Finding the biaxial strain in the plane normal to [001] that gives BN (zinc blende) a chosen pressure

At what biaxial strain in the plane normal to [001] is the pressure of BN (zinc blende) equal to 9.7 GPa, within 1.0 GPa? PBEsol calculations in the unnamed code give the answer. The search is limited to -3, -2.5, -2, -1.5, +0.5, +1, +1.5, +2, +2.5 and +3 %, as runs at other settings are not possible.

At +3 % the result is -16.0 GPa. So far the result is too low. Because stretching a crystal lowers the pressure in it, the search moves to +2 %, which gives -11.1 GPa. The last step moved toward the target but fell short. A run further on, at +1.5 %, gives -8.4 GPa. A straight line through the last two runs reaches the target at about -1.85 %. The nearest available setting is -2 %, which gives 12.8 GPa. The last two results, joined by a straight line, hit the target at about -1.49 %. A run at -1.5 %, the nearest setting, gives 9.4 GPa. This meets the target of 9.7 GPa within the tolerance, and the search ends after five runs.